The search covers 10 crystals that contain silicon and seeks a bulk modulus of 86.44 GPa, within 0.40 GPa, using Tersoff in LAMMPS 22 Jul 2025 for one candidate after another. The following table gives the volume per atom of each candidate from earlier calculations.

| candidate | structure | volume per atom (Å³) |
|---|---|---|
| Si9Ge | R3m | 20.3 |
| Si7Ge5 | Cm | 21.1 |
| SiGe | Pmc2_1 | 21.3 |
| Si7Ge3 | Cm | 20.8 |
| Si9Ge5 | Cm | 20.9 |
| Si9Ge | I-4 | 20.3 |
| Si7Ge3 | R3m | 20.8 |
| SiGe | Pm | 21.3 |
| Si3Ge | P-4m2 | 20.6 |
| Si3Ge5 | Amm2 | 23.0 |

Earlier results for crystals that contain silicon show that those with a larger volume per atom mostly have a lower bulk modulus. This guides the choice of candidates.

The search starts with Si3Ge5, whose bulk modulus comes out at 75.55 GPa. That is too low, so the next candidate has a smaller volume per atom: SiGe (Pmc2_1), with a volume per atom of 21.3 Å³. It gives 86.31 GPa. The search ends here, after two runs, with this crystal as the answer.